### Finding the strain along [010] under uniaxial stress that gives HfS3 (P2_1/m) a chosen band gap

Here the strain along [010] under uniaxial stress serves as the setting to be tuned. The goal is a band gap of 1.381 eV for HfS3 (P2_1/m), within 0.007 eV, as calculated with r2SCAN+D3(BJ) in VASP. Only the settings -0.5, 0, +0.5 and +1 % are accessible in the calculations.

Starting at 0 %, the calculation returns 1.438 eV. This value is too high. A single run does not show which way to go, so a second run is made at -0.5 %. It gives 1.386 eV. The result meets the target of 1.381 eV within the tolerance. No further run is needed, and the search ends after two runs.